The aim is to find, among 11 films with (100) faces, one with a surface energy of 0.715 J/m² (tolerance 0.010 J/m²). Each candidate is calculated in turn with Stillinger-Weber in LAMMPS.

The mean nearest-neighbour distance of each candidate is known from earlier calculations:

```
candidate        crystal structure   film  mean nearest-neighbour distance (Å)
Cd4HgS5(100)                 I-4m2  8.4 Å                               2.5274
Cd3Hg2Se5(100)               I-4m2  8.7 Å                               2.6226
Cd5TeSe2S2(100)               Imm2  8.6 Å                               2.5840
Zn2HgSeS2(100)                Imm2  7.9 Å                               2.4081
Zn2CdSeS2(100)                Imm2  7.9 Å                               2.3949
Zn5Te4Se(100)                 Imm2  8.5 Å                               2.5699
Zn4CdSe5(100)                I-4m2  8.2 Å                               2.4693
Cd5Se4S(100)                  Imm2  8.7 Å                               2.5828
Zn3SeS2(100)                  Imm2  9.6 Å                               2.3733
Zn4HgTeSe4(100)               Imm2  8.4 Å                               2.4947
Cd2SeS(100)                 Pmn2_1  8.4 Å                               2.5504
```

Earlier results for films with (100) faces show that those with a larger mean nearest-neighbour distance mostly have a lower surface energy. That guides the choice here.

Zn2CdSeS2(100) first: 0.987 J/m².

That is above target. Next is Cd5TeSe2S2(100), with a larger mean nearest-neighbour distance of 2.5840 Å. Result: 0.758 J/m².

Fitting a line through the last two results gives a mean nearest-neighbour distance of roughly 2.6195 Å. Of the remaining crystals, Cd3Hg2Se5(100) comes closest with 2.6226 Å, and gives 0.680 J/m².

Nothing found. Going by the data collected and the rule the search follows, the window for mean nearest-neighbour distance is 2.5840 Å to 2.6226 Å, and no remaining candidate sits inside it. The nearest value came from Cd3Hg2Se5(100): 0.680 J/m².